Here we search for the pressure that gives GaBN2 (Aem2) a density of 4.33 g/cm³, within 0.02 g/cm³. Each run is a calculation with rev-vdW-DF2 in VASP 6.6.1. We can only run the calculations at the following settings: 0, 1, 2 and 4 GPa. Values in between are not available.

We start at 0 GPa and get 4.14 g/cm³. Our result is too low, so we need to move the setting. We know that pressure raises the density. That points us to 2 GPa, which gives 4.34 g/cm³. That is close enough to the target of 4.33 g/cm³, so the search stops here after two runs.